# Reaching a chosen distance to the site's neighbours in InN (wurtzite) by adjusting share of N replaced by C

Calculations with r2SCAN in VASP 6.6.1 are used to determine the share of N replaced by C at which the distance to the site's neighbours of InN (wurtzite) comes to 2.2186 Å, within a tolerance of 0.0030 Å. The calculations, however, can only be carried out at 0, 5.56, 12.5 and 25 %, and at no other settings.

The search opens with a run at 12.5 %, and the result is 2.1833 Å. Because the value falls short of the target and one point alone does not reveal the trend, we add a run at 25 %, which yields 2.2184 Å. This meets the target of 2.2186 Å within the tolerance, and so the search is finished.